Pressure and the volume per atom of TiSi2 (Fddd)

Calculations with optB88-vdW in SIESTA 5.4.2 were used to find at which pressure the volume per atom of TiSi2 (Fddd) came to 13.992 Å³, within 0.040 Å³. Only 0, 2, 4 and 6 GPa were available as settings for the runs.

A first run was made at 2 GPa, giving 14.297 Å³. At this point the result was too high. It is known that pressure lowers the volume per atom, so the search moved to 4 GPa. This gave 14.097 Å³. The direction was right, but the target was not yet reached, so 6 GPa came next and gave 13.912 Å³. The search closed with no setting inside the tolerance. The results for 4 GPa and 6 GPa, two neighbouring settings, lay on either side of 13.992 Å³. Of these, 6 GPa was closer, giving 13.912 Å³. A linear estimate put the target at roughly 5.1 GPa.